Target: a density of 6.11 g/cm³ for Ga2TeSe (P3m1), within 0.05 g/cm³, reached by adjusting the pressure. Method: MACE-MPA-0+D3(BJ), in MACE. The possible settings for a run are limited to 0, 2, 4, 6 and 8 GPa, so the answer has to be found among these values.

At 2 GPa, the starting point, the calculation gives 5.64 g/cm³. Because pressure raises the density, a result that is too low tells us which side to search next. The protocol takes 6 GPa and obtains 6.08 g/cm³. This value satisfies the tolerance, so the protocol stops at this point.